PBEsol calculations in VASP, one candidate at a time, are used to find which of 11 crystals that contain cobalt has a density of 14.202 g/cm³ to within 0.200 g/cm³.

Candidates with their known mean atomic mass:

```
candidate	structure	mean atomic mass (u)
CoPd	P-6m2	82.68
MnFe3Co2Pt2	Amm2	91.31
Co2Pt3Ru2Si2Ge2	P3m1	100.61
NbCo2Ag	Pm-3m	79.66
Co2NiAg	Pmm2	71.11
YCo2Ir3	Cmmm	130.57
Co2Pd	I4/mcm	74.76
Fe2CoPtB4	Pm	51.12
HfCo5NiGe6	Cmm2	74.43
V3Co2RuSi3	Imm2	50.67
ScInCo6N2	P4/mmm	54.14
```

Among crystals that contain cobalt, a higher mean atomic mass has mostly gone with a higher density in earlier results. The search uses this to pick candidates. V3Co2RuSi3 is calculated first and gives 6.074 g/cm³. Below target. Next is YCo2Ir3, with a higher mean atomic mass of 130.57 u: 14.277 g/cm³. This crystal matches the target within the tolerance, which ends the search after two runs.